Which of 9 crystals of space group Pmm2 that contain selenium has a maximum zone-centre phonon frequency without LO shift of 165 cm⁻¹, within 10 cm⁻¹? The maximum zone-centre phonon frequency without LO shift is calculated for one candidate at a time, with PBEsol in GPAW 26.7.0.

For each candidate, the mean nearest-neighbour distance is already known from earlier calculations. The values are:

```
candidate   mean nearest-neighbour distance (Å)
BeCd2HgSe4                               2.4369
Ge2SeS                                   2.5930
GeSnTeSe                                 2.8192
CdHgTeSe                                 2.6963
ZnCdSeS                                  2.4171
Sn2SeS                                   2.8451
RbYSeO                                   2.4616
InCuSeS                                  2.3706
Pb2SeS                                   2.9904
```

Known trend for crystals of space group Pmm2 that contain selenium: as mean nearest-neighbour distance rises, maximum zone-centre phonon frequency without LO shift mostly falls. The choice of candidates follows this.

1. The first candidate is RbYSeO. Its maximum zone-centre phonon frequency without LO shift comes out as 414 cm⁻¹.
2. That is too high. Next comes a crystal with a larger mean nearest-neighbour distance: Sn2SeS, at 2.8451 Å. It gives 107 cm⁻¹.
3. By a straight line through the last two points, the target lies at a mean nearest-neighbour distance of about 2.7726 Å. The next pick is GeSnTeSe (2.8192 Å), which gives 158 cm⁻¹.

This is the crystal the search was for. The search ends.